For 10 films with (100) faces, the task is to find one whose ionisation energy equals 7.64 eV within 0.07 eV, by calculating the ionisation energy of single candidates in VASP with PBE.

For each candidate, the mean nearest-neighbour distance has been obtained in earlier calculations. These values are listed here.

| candidate | crystal structure | film | mean nearest-neighbour distance (Å) |
|---|---|---|---|
| GaIn2As2P(100) | Imm2 | 8.4 Å | 2.480 |
| AlGaWO6(100) | P-42_1m | 4.6 Å | 1.810 |
| In2SbAs(100) | Pmn2_1 | 9.1 Å | 2.716 |
| YFeAsS(100) | P4/nmm | 4.4 Å | 2.474 |
| InAuAsCl(100) | Pmn2_1 | 6.1 Å | 2.464 |
| LiAgF2(100) | Pmn2_1 | 7.8 Å | 1.957 |
| Al5AsP3N(100) | – | 8 Å, N at the surface | 2.202 |
| CoMoSi(100) | Pnma | 6.0 Å | 2.352 |
| YClO(100) | P4/nmm | 7.8 Å | 2.409 |
| In3Sb2P(100) | I-4m2 | 4.5 Å | 2.682 |

In earlier results for films with (100) faces, the mean nearest-neighbour distance and the ionisation energy mostly move in opposite directions: a larger mean nearest-neighbour distance goes with a lower ionisation energy. This trend is used in selecting the next candidate.

Starting with Al5AsP3N(100), a value of 5.17 eV was obtained.

Being below the target, the result points to a smaller mean nearest-neighbour distance. For AlGaWO6(100) (mean nearest-neighbour distance 1.810 Å), the calculation gave 7.65 eV.

The result lies within the tolerance, and the crystal is taken as the one that was looked for.